Biaxial strain in the (001) plane needed for the target strain normal to the plane of Be2C (antifluorite)

Using PBEsol in GPAW, we search for the biaxial strain in the (001) plane at which the strain normal to the plane of Be2C (antifluorite) equals -0.12 % within 0.02 %. The available settings are limited to -3, -1.5, +1.5 and +3 %.

We start at -1.5 % and obtain 0.13 %. The value so far is too high. Since a crystal that is stretched in a plane usually gets thinner across it, the next run used +3 %, which gave -0.19 %. By a straight line through the last two points, the target lies near +2.0 %. At +1.5 %, the closest available, the result is -0.11 %. The target, -0.12 %, is met within tolerance. Search complete.

The runs described above are collected below in the order they were carried out.

| strain (%) | normal strain (%) |
|---|---|
| -1.5 | 0.13 |
| 3 | -0.19 |
| 1.5 | -0.11 |